Among 12 crystals of space group P3m1, one is to be found whose maximum zone-centre phonon frequency without LO shift equals 785.8 cm⁻¹ within a tolerance of 10.0 cm⁻¹. The candidates are calculated one after another, with PBE in VASP 6.6.1. For each candidate, the mean nearest-neighbour distance has been calculated previously. These values are collected in the table.

| candidate | mean nearest-neighbour distance (Å) |
|---|---|
| ZnHg2SeS2 | 2.5188 |
| MgCd2TeSe2 | 2.6701 |
| Si5Ge | 2.3740 |
| AlGa3Sb2As2 | 2.5459 |
| AlNiCu2 | 2.5047 |
| TiAlMo | 2.7948 |
| ZnCd2SeS2 | 2.5115 |
| HgSiBiN | 2.1400 |
| LiCuCl2 | 2.3559 |
| InCuTe2 | 2.6751 |
| AlGa2P2N | 2.1715 |
| Be2CdHgS4 | 2.2195 |

For crystals of space group P3m1, earlier results indicate that the maximum zone-centre phonon frequency without LO shift is mostly lower where the mean nearest-neighbour distance is larger. This trend is used in choosing the next candidate.

1. The first candidate chosen is AlGa3Sb2As2. Its maximum zone-centre phonon frequency without LO shift is calculated as 314.8 cm⁻¹.
2. The value lies below the target. A candidate with a smaller mean nearest-neighbour distance is therefore needed, and HgSiBiN, with 2.1400 Å, is calculated, giving 782.0 cm⁻¹.

This crystal is therefore the one sought, and the search is ended.